### A search through crystals of space group C2 for a specific transverse speed of sound

We have 9 crystals of space group C2 and want the one whose transverse speed of sound is 1.60 km/s, give or take 0.10 km/s. Each candidate is calculated separately with r2SCAN in the unnamed code. Here are the candidates with their mean atomic mass, which is known beforehand.

| candidate | mean atomic mass (u) |
|---|---|
| Mg2ZnCd2HgTe6 | 109 |
| In2Cu2Se3S | 78 |
| Si3Ge3N8 | 30 |
| MgGa2Te2Se2 | 82 |
| Sn2CO6 | 38 |
| ScGaSi2O7 | 26 |
| ScInSi2O7 | 30 |
| ScAlSi2O7 | 22 |
| Ge3SnSe8 | 81 |

Looking at earlier results for crystals of space group C2, the ones with a higher mean atomic mass mostly show a lower transverse speed of sound, so the mean atomic mass serves as a guide in the choice.

For ScAlSi2O7, the first one tried, the transverse speed of sound is 4.85 km/s. The result is above the target, so I moved to a crystal with a higher mean atomic mass, namely MgGa2Te2Se2 (82 u). That gives 2.00 km/s. We are above the target, so I chose Mg2ZnCd2HgTe6, which has a higher mean atomic mass (109 u). The calculation gives 1.68 km/s. So this crystal is the one, found after three runs.